## Identifying a crystal with a prescribed Young's modulus among crystals of space group P6_3/mmc

The question considered here is which of 10 crystals of space group P6_3/mmc reaches a Young's modulus of 92 GPa to within 10 GPa. Calculations in the unnamed plane-wave code with PBEsol address it, candidate by candidate. For each candidate, the mean nearest-neighbour distance has been determined in previous calculations, as summarised in the table below.

```
candidate	mean nearest-neighbour distance (Å)
Hf2AlN	2.3988
NaLiS2	2.4647
Ti2AlN	2.2497
Rb3Mo2Cl9	2.6187
Zr2AlN	2.4281
HfTiSi	2.6576
Ti2Al3C4	2.0345
TiNb2AlC2	2.2669
GaInS3	2.4455
ZrHfN2	2.2426
```

In selecting candidates, use is made of the observation, based on earlier results for crystals of space group P6_3/mmc, that a larger mean nearest-neighbour distance is mostly associated with a lower Young's modulus.

Starting with Zr2AlN, the calculated Young's modulus is 248 GPa. Since the result exceeds the target, the next candidate is chosen with a larger mean nearest-neighbour distance. This is Rb3Mo2Cl9, with a mean nearest-neighbour distance of 2.6187 Å, and its calculation yields 17 GPa. Since the result falls short of the target, the next candidate is chosen with a smaller mean nearest-neighbour distance. This is NaLiS2, with a mean nearest-neighbour distance of 2.4647 Å, and its calculation yields 19 GPa. This value is too low, so a crystal with a smaller mean nearest-neighbour distance is considered next: GaInS3, whose mean nearest-neighbour distance is 2.4455 Å. It gives 73 GPa. None of the untried candidates has a mean nearest-neighbour distance between 2.4281 Å and 2.4455 Å, which is the range that the results and the guiding rule indicate for the wanted crystal. The search is therefore closed without a result. The nearest value obtained was 73 GPa, for GaInS3.